This section determines the share of O replaced by P required for ZrO2 (P4_2/nmc) to reach a lattice parameter c of 5.365 Å within 0.060 Å. All runs were performed in VASP 6.6.1 at the r2SCAN level. No settings other than 0, 6.25, 12.5 and 25 % are accessible in the calculations.

Starting at 25 % gave 6.918 Å. A value that was too high was obtained with the first run, which used an extreme setting. Settings on one side only are left to be tried. 12.5 % was run next and yielded 5.539 Å. The change was in the right direction but insufficient, and 0 % was therefore tried next, yielding 5.226 Å. A straight line through the last two runs reaches the target at about 5.6 %. The nearest available setting, 6.25 %, gave 5.364 Å. The required value of 5.365 Å is reproduced within the tolerance. No further settings were tried.